For AuSnBi (P3m1), the thickness of a film with (11-20) faces giving a work function of 4.17 eV within 0.01 eV is located with PBEsol calculations in VASP. Runs are restricted to 4.2, 6.3, 8.4 and 10.5 Å, and no other settings can be used.

A first run is made at 4.2 Å, giving 4.43 eV. A result above the target was obtained at the very first setting, which lay at one end of the range. Only one direction was therefore left open, and 6.3 Å was run next, giving 4.31 eV. Continuing in the same direction, a run at 8.4 Å gives 4.30 eV. Since the target has not yet been reached in this direction, 10.5 Å is taken next, with the result 4.17 eV. This result lies within the tolerance of the target value, so no further runs were made.